Which of 9 crystals that contain zirconium has an effective hole mass of 0.36 mₑ, within 0.05 mₑ? Candidates are calculated one by one with WC in SIESTA.

Earlier calculations give the band gap of each candidate:

| candidate | structure | band gap (eV) |
|---|---|---|
| BaZr2SnO6 | Amm2 | 3.123 |
| Zr2HfTiO8 | I-4 | 3.327 |
| Zr3HfSe8 | P1 | 0.537 |
| KLaZr2O6 | Amm2 | 3.007 |
| Zr2HfTiS6O2 | C2 | 0.560 |
| ZrTiGe2O6 | I4mm | 1.505 |
| Sr3ZrTi2O9 | P-3m1 | 2.144 |
| ZrSe2 | Pca2_1 | 0.517 |
| ZrSiC2 | P3m1 | 0.845 |

In earlier results on crystals that contain zirconium, band gaps and effective hole masses mostly rise together: a larger band gap, a larger effective hole mass. That guides the choice.

A first run on Zr2HfTiO8 returns an effective hole mass of 1.55 mₑ. To bring the value down, the next candidate has a smaller band gap: ZrTiGe2O6 (1.505 eV). It returns 0.61 mₑ. Linear estimate from the last two results: a band gap near 1.020 eV. Of the remaining candidates, ZrSiC2, at 0.845 eV, comes nearest. Result: 0.36 mₑ. Done in three runs: this crystal is the one that was looked for.